**Tuning the band gap of Cd2TeSe (R3m) by biaxial strain in the (0001) plane**

For Cd2TeSe (R3m), the biaxial strain in the (0001) plane is sought at which the band gap equals 0.190 eV within a tolerance of 0.007 eV. The calculations use PBEsol in VASP 6.6.1. At settings other than 0, +1, +2 and +3 %, no runs could be done.

Starting at 0 %, one obtains 0.147 eV. The value from the first run is too low, and that run used the extreme setting. Accordingly, the search continues on the one remaining side with +2 %, which gives 0.231 eV. A straight line fitted through the two latest points meets the target near +1.0 %. The closest setting available, +1 %, yields 0.186 eV. With this value the tolerance is met, and the search is complete.